## Matching a required electron affinity within films that contain nitrogen

The target is an electron affinity of 2.1 eV, with a tolerance of 0.1 eV, among 13 films that contain nitrogen. Each candidate is calculated separately with PBE in GPAW 26.7.0. All geometries come from an earlier relaxation with r2SCAN.

Earlier calculations already provide the band gap of all candidates:

| candidate | crystal structure | film | band gap (eV) |
|---|---|---|---|
| Sn3N4(0001) | P6_3/m | 6.9 Å | 0.202 |
| NaNO2(110) | Imm2 | 6.1 Å | 2.753 |
| In3As2N(100) | I-4m2 | 4.1 Å | 0.301 |
| BN(110) | zinc blende | 3.8 Å | 0.448 |
| SiGeSnN4(010) | P2_1/m | 7.9 Å | 0.220 |
| GaN(110) | zinc blende | 9.5 Å | 1.667 |
| TaNO(001) | P2_1/c | 7.7 Å | 1.858 |
| In3AsPN(010) | Cm | 8.1 Å | 0.853 |
| NaCNO(11-20) | R3m | 8.6 Å | 4.649 |
| InN(10-10) | wurtzite | 9.3 Å | 0.405 |
| InAlN2(010) | Pna2_1 | 10.0 Å | 1.265 |
| AlGa2N3(100) | Imm2 | 9.5 Å | 2.014 |
| Al3AsPN(11-20) | P3m1 | 3.7 Å | 1.651 |

In earlier results for films that contain nitrogen, the band gap and the electron affinity mostly move in opposite directions. A larger band gap therefore points to a smaller electron affinity, and that guides the choice.

First up is AlGa2N3(100). Its electron affinity comes out at 3.7 eV.

That is too high, so the next pick has a larger band gap: NaNO2(110), with 2.753 eV. It gives 2.9 eV.

The last result lies above the target. Going to a larger band gap, the choice is NaCNO(11-20) with 4.649 eV, giving 1.4 eV.

The closest we got was 1.4 eV for NaCNO(11-20). Based on the computed values and the rule the search followed, the band gap we are looking for should lie between 2.753 eV and 4.649 eV. There is no untried candidate in that range, so the search stops here.